I want the pressure at which the minimum direct gap of WS2 (P6_3/mmc) reaches 2.264 eV, within 0.008 eV. I calculate it with HSE06+D3(BJ) in VASP. All structures had been relaxed with r2SCAN+D3(BJ) first. My choice is limited to 0, 2, 4 and 6 GPa.

First run, at 0 GPa: 2.247 eV. Since the first run sat at an extreme setting and gave too low a value, only one direction is left to search. The next run used 2 GPa. It gave 2.288 eV. The search ends without a match. 0 GPa and 2 GPa are neighbouring settings whose results bracket 2.264 eV, yet both miss the tolerance. I keep 0 GPa as the closest, at 2.247 eV. Interpolating linearly, 2.264 eV would be reached at about 0.8 GPa.